Matching a target shear modulus within crystals that contain selenium

Which of 12 crystals that contain selenium reaches a shear modulus of 24.32 GPa, within 0.60 GPa? PET-OMAD-S calculations in UPET test one candidate at a time.

Earlier calculations give the formation energy of each candidate:

| candidate | structure | formation energy (eV/atom) |
|---|---|---|
| Sn2Pb6TeSe7 | Pm | −0.48 |
| Mg4Cd4TeSe3S4 | Imm2 | −0.90 |
| Cd6Te3Se2S | P3m1 | −0.45 |
| Zn4Se3S | P-43m | −0.71 |
| Sn5Te4Se | I4/mmm | −0.31 |
| Zn2AlAgSe4 | I-42m | −0.62 |
| Pb2SeS | Fd-3m | −0.54 |
| Cd4P2Se | P-6m2 | −0.09 |
| In3SbTe5Se | Cm | −0.24 |
| Hg3TeSeS | Imm2 | −0.16 |
| Cd3Hg3TeSe2S3 | P31m | −0.34 |
| Zn2HgTeSe2 | P3m1 | −0.42 |

Since a higher formation energy has mostly meant a lower shear modulus for crystals that contain selenium in earlier results, the next candidate is picked by its formation energy.

First candidate: Zn2HgTeSe2, with a shear modulus of 20.00 GPa. The result is too low. Next comes Pb2SeS, whose formation energy is lower (−0.54 eV/atom). It gives 24.47 GPa. The result meets the target of 24.32 GPa, which ends the search with this crystal.